The target is a minimum direct gap of 3.88 eV for ZrO2 (Pca2_1), within 0.01 eV. I varied the biaxial strain in the (001) plane and calculated each setting with LDA in CP2K. I can only run it at -1.5, -1, -0.5 and 0 %.

Starting at 0 %, I got 3.93 eV.

Since the first run already used a setting at the end of the range, there was nowhere to go but back. Its value had been too high. I moved to -1 %. That run gives 3.88 eV.

That is close enough to the target of 3.88 eV, and I stopped there.